To find out which biaxial strain in the (0001) plane gives AlInO3 (R32) a minimum direct gap of 2.811 eV, within 0.010 eV, we carry out a series of PBE calculations in FLEUR. The geometries used here come from an earlier relaxation with PBEsol. Calculations are available only at the following settings: -0.5, 0, +0.5 and +1 %.

At −0.5 %, the first run gives 2.967 eV. Starting at the limit of the range, the first run gave too high a value. The remaining settings all lie on one side of it. Of these, 0 % comes next. Its run gives 2.890 eV. A linear estimate from the last two points puts the target near +0.51 %, so we run at +0.5 %, the closest setting, and obtain 2.808 eV. Since this agrees with 2.811 eV within the tolerance, the search is complete after three runs.